# Controlling the in-plane stress of CaGaSiH (P3m1) with the biaxial strain in the (0001) plane

The question here is at which biaxial strain in the (0001) plane the in-plane stress of CaGaSiH (P3m1) comes to 5.228 GPa, to within 0.600 GPa. Calculations with r2SCAN in VASP 6.6.1 are used to find it. Keep in mind that runs are possible at -3, -1.5, +1.5 and +3 % and at no other settings.

The first run, at −1.5 %, gives −3.135 GPa. We know that more stretching needs more tensile stress. With the current value too low, this points to +3 % as the next setting, and the run there gives 5.168 GPa. With this, the target of 5.228 GPa is met within the tolerance, and we stop.